At what pressure does the mean nearest-neighbour distance of SrZn2Sb2 (P-3m1) reach 2.78 Å, to within 0.01 Å? We answer this with calculations using PBEsol in the unnamed code. Runs are available only at 0, 2, 4, 6 and 8 GPa, and no intermediate settings may be used.

The first run, at 0 GPa, gives 2.81 Å.

So far the value is too high. Since pressure usually brings the atoms closer together, the next setting should lie on the side that corrects this, and we therefore try 4 GPa, which gives 2.75 Å.

A linear estimate from the last two points puts the target at roughly 2.0 GPa, so the next run is at 2 GPa, the nearest setting we can use. It yields 2.78 Å.

The result is within the tolerance of the target, so we stop here, having made three runs.